Screening crystals of space group R3m by effective electron mass

Calculations with r2SCAN in VASP search 11 crystals of space group R3m for an effective electron mass of 0.190 mₑ, within 0.010 mₑ, one candidate at a time. Earlier calculations give the minimum direct gap of each candidate, as the table below lists.

```
candidate,minimum direct gap (eV)
Zn4CdTe4Se,0.814
Zn3CdHgS5,1.167
CaZnIN,0.712
B5As2P3,2.939
InAsO3,3.851
Al2Ga2InP5,1.618
Cd3PbSe4,1.455
Y2ScInN4,1.892
NaAsNF,2.418
Al2Ga5As4P3,1.495
Cd7Te5Se2,0.717
```

The choice follows a trend from earlier results for crystals of space group R3m: those with a larger minimum direct gap mostly have a larger effective electron mass.

A calculation for Al2Ga2InP5, the first candidate, yields 0.369 mₑ. Since the value is too high, the search moves to CaZnIN, whose minimum direct gap is smaller at 0.712 eV. Its result is 0.178 mₑ. The last two results, joined by a straight line, reach the target at a minimum direct gap of about 0.769 eV. Next comes Zn4CdTe4Se, the closest left at 0.814 eV, which gives 0.129 mₑ. The result for Zn4CdTe4Se runs against the rule of thumb and moves away from the target. Since the minimum direct gap is not the whole story, the search carries on. To raise the result, the next candidate is Zn3CdHgS5, whose minimum direct gap of 1.167 eV is larger. It gives 0.160 mₑ. A linear estimate calls for a minimum direct gap of about 1.509 eV. The nearest candidate still untried is Al2Ga5As4P3, at 1.495 eV, and its result is 0.185 mₑ. This crystal fits the target of 0.190 mₑ, and the search concludes after five runs in total.